**Setting biaxial strain in the (001) plane to obtain a target in-plane stress for MnGa2FeF10 (C2/m)**

Runs with PBE in the unnamed plane-wave code were made to find the biaxial strain in the (001) plane at which MnGa2FeF10 (C2/m) had an in-plane stress of -3.8 GPa, within 0.4 GPa. Runs were possible only at the following settings: -3, -1.5, +1.5 and +3 %.

The search began at +3 %, which gave 3.4 GPa. At this point the result was too high. It is known that more stretching needs more tensile stress. The search therefore moved to -1.5 %, which gave -1.7 GPa.

A linear estimate from the last two runs put the target at about -3.4 %, so the next run was made at the nearest available setting, -3 %. It gave -3.7 GPa. The run at -3 % gave -3.7 GPa, which met the target of -3.8 GPa. The search took three runs.